## Search among films with (010) faces for a given electron affinity

Target: an electron affinity of 4.896 eV, within 0.050 eV, among 11 films with (010) faces. Each candidate is calculated in turn with PBE+D3(BJ) in GPAW. All structures had been relaxed with PBE before these calculations.

The table lists the band gap of the candidates, taken from earlier calculations.

| candidate | crystal structure | film | band gap (eV) |
|---|---|---|---|
| Al2Ga2InAs2P3(010) | Cm | 8.0 Å | 1.32 |
| Cu2ICl(010) | Pmc2_1 | 7.0 Å | 1.66 |
| GeSnO4(010) | P2_12_12 | 10.2 Å | 1.20 |
| Al3GaAs3P(010) | Cm | 10.0 Å | 0.86 |
| Al2GaP3(010) | Cc | 17.5 Å | 1.17 |
| Hg3TeSe2(010) | Imm2 | 13.6 Å | 0.25 |
| Ge2N2O(010) | Cmc2_1 | 5.8 Å | 1.61 |
| Ga6As5P(010) | Cm | 12.1 Å | 1.02 |
| SiGeN2O(010) | Cc | 5.7 Å | 2.08 |
| NaBiS2(010) | Fdd2 | 8.8 Å | 1.22 |
| ZnSiN2(010) | Pna2_1 | 9.5 Å | 2.42 |

For films with (010) faces, earlier results show that a larger band gap mostly goes with a smaller electron affinity, and the choice of candidates follows this. The search begins with Ge2N2O(010), at 4.635 eV. This is too low, so a crystal with a smaller band gap is next: Al2Ga2InAs2P3(010), at 1.32 eV. It gives 3.921 eV. Against the rule of thumb, Al2Ga2InAs2P3(010) moved the result away from the target. The band gap is not all that counts, and the search goes on. To raise the result, Al3GaAs3P(010) is chosen for its smaller band gap of 0.86 eV. It gives 4.451 eV. Linear estimation from the last two results suggests a band gap near 0.47 eV. Among the remaining crystals, Hg3TeSe2(010) with 0.25 eV is closest and gives 4.890 eV. The result is within tolerance, and the search ends with this crystal after four runs.